Which of 15 crystals of two elements has a minimum direct gap of 3.267 eV, within 0.200 eV? The minimum direct gap is calculated for one candidate at a time with LDA in GPAW. Structures had previously been relaxed with PBE. The candidates, with their known mean atomic mass:

| candidate | mean atomic mass (u) |
|---|---|
| TiO2 (P6_222) | 27 |
| BaSi2 (Pnma) | 64 |
| ZnTe (wurtzite) | 96 |
| WO3 (P6/mmm) | 58 |
| SiO2 (P3_121) | 20 |
| Rb2O (R-3m) | 62 |
| SiO2 (P6_222) | 20 |
| Ta3N5 (Cmcm) | 77 |
| ZnS (zinc blende) | 49 |
| ZnO (wurtzite) | 41 |
| SiO2 (Fd-3m) | 20 |
| SnC (zinc blende) | 65 |
| SnF2 (fluorite) | 52 |
| PdP2 (C2/c) | 56 |
| Nb2O5 (Pmm2) | 38 |

The choice is guided by earlier results for crystals of two elements, in which the minimum direct gap is mostly smaller where the mean atomic mass is higher. Starting with Ta3N5, the result is 1.362 eV. Too low, so the search turns to a lower mean atomic mass, choosing PdP2 (56 u), which gives 0.647 eV. Against the rule of thumb, PdP2 lies further from the target, a sign that mean atomic mass is not all that counts. Since the value is too low, TiO2 follows, with its lower mean atomic mass of 27 u. The result is 3.347 eV. It is thus the crystal sought, found after three runs.